To find the strain along [11-20] under uniaxial stress at which the transverse strain of NiSnAs2 (R3m) comes to 0.800 % within 0.080 %, we ran PBE calculations in VASP 6.6.1. Runs were only possible at -2, -1, +1 and +2 %.

Starting at -1 %, we obtained 0.389 %. Because a crystal that is stretched in one direction usually shrinks across it and the last result was too low, the next setting followed directly: -2 %. Its run gave 0.782 %. That result met the target of 0.800 %, and no further runs were made.